The lattice parameter c of FeCoSi4 (R-3m) is to be brought to 18.04 Å, within 0.02 Å, by adjusting the pressure. Each run is a PBEsol calculation in VASP. The available runs are limited to the settings 0, 5, 10 and 15 GPa.

The initial run is made at 5 GPa and gives 18.28 Å. The value so far is too high. Since pressure usually shortens the lattice parameters, the next setting is 15 GPa, which gives 18.03 Å. This falls within the tolerance of the target, so the search ends. By interpolation between runs, the setting for exactly 18.04 Å is roughly 14.60 GPa.